Here's a search through 8 crystals that contain indium for a band gap of 0.6 eV (tolerance 0.1 eV). Each band gap is an r2SCAN+D4 calculation in VASP, done one candidate at a time. The structures themselves come from an earlier relaxation with PBE, not with the method used here. For each candidate, the mean atomic mass is already available:

```
candidate	structure	mean atomic mass (u)
InAlSb2	R-3m	96.3
GaInSb2	P3m1	107.0
AlIn	rock salt	70.9
GaInP2	R3m	61.6
GaIn3O6	R3	51.0
InP	zinc blende	72.9
In4AsP3	Amm2	78.4
GaInP2	Cm	61.6
```

The earlier results for crystals that contain indium point to a trend: a higher mean atomic mass mostly goes along with a smaller band gap. That's what guides the choice here. GaIn3O6 comes first, at 1.8 eV. Too high. Moving to a higher mean atomic mass, the next candidate is In4AsP3 (78.4 u), which gives 0.6 eV. It's within the tolerance, so this is the one. Total: two runs.